Using PET-OMat-S in UPET 0.3.1, we searched for the pressure that brings the mean nearest-neighbour distance of Li2Te (antifluorite) to 2.6988 Å, with a tolerance of 0.0060 Å. Our runs are restricted to 0, 1.5, 3 and 4.5 GPa, which means any answer must come from among these points.

The search opened with a run at 0 GPa, which gave 2.8195 Å. Since pressure usually brings the atoms closer together, and the value found so far was too high, the search shifted to 1.5 GPa, where the result was 2.7714 Å. Because the last step was too short, we took the next one further in the same direction, to 3 GPa, and obtained 2.7296 Å. The last two runs, joined by a straight line, point to about 4.1 GPa. At 4.5 GPa, the nearest setting we could use, the calculation gave 2.6951 Å. Since this is within the tolerance, the search was complete.